The aim is to find the shear strain between [11-20] and [1-100] at which InSb3S6 (R3m) has a minimum direct gap of 0.413 eV, to within 0.005 eV. Each run uses vdW-DF-C09 in SIESTA. All structures had been relaxed with PBE+D3(BJ) before these calculations. Results can be obtained at 0, +2.25, +4.5 and +6.75 %, but not at intermediate settings.

At 0 %, the starting point, the result is 0.423 eV.

A value too high at the extreme setting leaves settings on one side only. Of these, +2.25 % comes next. Its result is 0.410 eV. The target was 0.413 eV. This result is within the tolerance, so no further run is needed.